For GaAlN2 (R-3m), we search for the biaxial strain in the (0001) plane that gives a mean nearest-neighbour distance of 2.073 Å, within 0.003 Å. Each run uses revPBE+D3 in SIESTA. Only -2, -1, 0, +1 and +2 % are available as settings for the runs.

The first run, at 0 %, gives 2.059 Å.

With the value too low, we turn to +1 %, because stretching a crystal usually moves its atoms apart. This run gives 2.072 Å. This meets the target of 2.073 Å within the tolerance, which ends the search after two runs.